# Matching a wanted Young's modulus within a set of crystals of space group Fmmm that contain molybdenum

Among 9 crystals of space group Fmmm that contain molybdenum, we look for one with a Young's modulus of 209.26 GPa, to within 2.00 GPa. Calculations use PET-OMAD-S in UPET, one candidate per run.

Earlier calculations give the following values of mean nearest-neighbour distance for the candidates:

```
candidate    mean nearest-neighbour distance (Å)
HfMoSi                                    2.5971
TiMoSi                                    2.5316
NbW2Mo2Si10                               2.6058
ZrMoSi                                    2.6127
TaMo2                                     2.7057
TaMoSi                                    2.5484
NbMo2                                     2.7034
VMo4                                      2.6401
NbMoSi                                    2.5559
```

Earlier results for crystals of space group Fmmm that contain molybdenum show that those with a larger mean nearest-neighbour distance mostly have a lower Young's modulus. We use this to guide the choice.

The first candidate is NbMoSi, with a Young's modulus of 248.00 GPa. The value is above the target. A larger mean nearest-neighbour distance is therefore sought, and NbW2Mo2Si10 (2.6058 Å) is calculated next, giving 366.08 GPa. NbW2Mo2Si10 does not follow the rule of thumb: its result lies further from the target. Other things besides the mean nearest-neighbour distance matter, and the search continues. Since that is too high, we pick TaMo2, whose mean nearest-neighbour distance is larger at 2.7057 Å. Its result is 210.65 GPa. This is the crystal we were looking for, so the search ends here.